At which biaxial strain in the (10-10) plane does the density of Co4Si3Ge (R3) reach 7.54 g/cm³, within 0.02 g/cm³? We answer this with PBEsol calculations in GPAW. The choice is limited to -3.6, -2.4, -1.2 and 0 %. A run at a setting in between is not possible.

At -3.6 %, the first run gives 7.74 g/cm³. The last run gives a value that is too high. The next setting follows from the fact that stretching a crystal usually lowers its density. It is -2.4 %, and it gives 7.64 g/cm³. Fit a straight line to the last two points. It predicts the target at about -1.2 %. So we try -1.2 %, which gives 7.53 g/cm³. That is within the tolerance, so the search stops here.